### Biaxial strain in the (001) plane as a control on the minimum direct gap of KMgF3 (cubic perovskite)

The task was to find the biaxial strain in the (001) plane that brought the minimum direct gap of KMgF3 (cubic perovskite) to 7.139 eV, within 0.020 eV. Calculations were done with PBE in GPAW 26.7.0. Only the settings -1.6, -0.8, 0, +0.8 and +1.6 % were accessible to the calculations.

At 0 %, the first result was 7.288 eV.

The result exceeded the target. To find the direction, a second run followed at -1.6 %, which gave 7.442 eV.

Following a straight line through the previous two runs to about +1.55 %, we ran at the nearest setting, +1.6 %, and obtained 7.127 eV.

It was within the tolerance, so the search stopped there.